**Finding the biaxial strain in the (010) plane that gives Zn4S3O (Cm) a chosen minimum direct gap**

The aim here is to find the biaxial strain in the (010) plane at which the minimum direct gap of Zn4S3O (Cm) comes to 0.984 eV, within 0.020 eV. Each step is a PBEsol+D3 calculation run in SIESTA 5.4.2. Since calculations could be done at -2.4, -1.2, 0, +1.2 and +2.4 % only, the question must be answered among these values.

Starting at 0 %, we find 0.842 eV.

This is too low, and a single run does not tell us which way to move, so a second run is made at -1.2 %. It gives 0.903 eV.

A straight line through the last two runs reaches the target at about -2.8 %. The nearest available setting is -2.4 %, which gives 0.981 eV.

We have thus reached 0.984 eV within the tolerance, and the search finishes here.